Finding a crystal of the right density among crystals of space group P-43m that contain fluorine

The task is to find which of 10 crystals of space group P-43m that contain fluorine has a density of 3.86 g/cm³, within 0.30 g/cm³. The density is calculated for one candidate at a time, with PBEsol in GPAW 26.7.0. The mean atomic mass is already known for every candidate and is listed below:

```
candidate,mean atomic mass (u)
Mg4Cl5F3,27.6
MnInF4,41.0
Au4AsF,147.0
MnAgF4,39.8
TiInF4,39.8
MnTlF4,55.9
Ca4H7F,15.5
Au4PF,139.6
Ca4Cl5F3,32.9
MnHgF4,55.3
```

Since earlier results for crystals of space group P-43m that contain fluorine show that a higher mean atomic mass mostly comes with a higher density, we choose the next candidate with this in mind.

The first candidate is Au4AsF, whose density comes out at 10.24 g/cm³.

The result is too high, so we pick MnHgF4, which has a lower mean atomic mass of 55.3 u. Its calculation gives 4.99 g/cm³.

A straight line through the last two results puts the target at a mean atomic mass of about 35.6 u. Of the candidates left, Ca4Cl5F3 comes nearest with 32.9 u, and it gives 2.66 g/cm³.

A linear estimate based on the last two results gives a mean atomic mass of about 44.4 u, and MnInF4, with 41.0 u, is closest among the remaining candidates. Its result is 3.77 g/cm³.

We have therefore found the crystal in question and can stop here.